A worked example: screening crystals that contain antimony by effective electron mass

Here we search among 12 crystals that contain antimony for an effective electron mass of 0.135 mₑ. A result within 0.010 mₑ counts as a match. We calculate the candidates one after another with r2SCAN in the unnamed code. Before we begin, it helps to look at the minimum direct gap of each candidate. The values come from earlier calculations and are shown below.

| candidate | minimum direct gap (eV) |
|---|---|
| AlGaIn2Sb4 (P-4m2) | 0.447 |
| Al3Ga3Sb2As4 (Cm) | 1.068 |
| Al2In2SbP3 (Amm2) | 1.000 |
| Al2GaInSb4 (P-4m2) | 0.857 |
| AlIn4Sb5 (Cm) | 0.388 |
| ZnAlSbTe (R3m) | 1.623 |
| AlSb (zinc blende) | 2.033 |
| Zr2SbAs3S12 (Pm) | 1.361 |
| Ga3SbAsP (Imm2) | 0.683 |
| Al5Sb2As3 (Imm2) | 1.056 |
| Al2Ga3InSb6 (Cm) | 0.389 |
| Rb2LiSbI6 (Fm-3m) | 2.434 |

Earlier results for crystals that contain antimony show that those with a larger minimum direct gap mostly have a larger effective electron mass as well. We can use this to guide our choice among the candidates. We begin the search with Al2Ga3InSb6. The result is 0.037 mₑ. Since the value is too low, a crystal with a larger minimum direct gap is chosen next. This is Ga3SbAsP, with 0.683 eV, and it gives 0.065 mₑ. A linear estimate from the last two results suggests a minimum direct gap of about 1.418 eV. Among the crystals still left, Zr2SbAs3S12 is nearest, at 1.361 eV. Its result is 0.846 mₑ. A straight line through the last two results puts the target at a minimum direct gap of about 0.744 eV. Of the candidates left, Al2GaInSb4 comes nearest, with 0.857 eV, and it gives 0.131 mₑ. That is within the tolerance, which means we have found the crystal we wanted.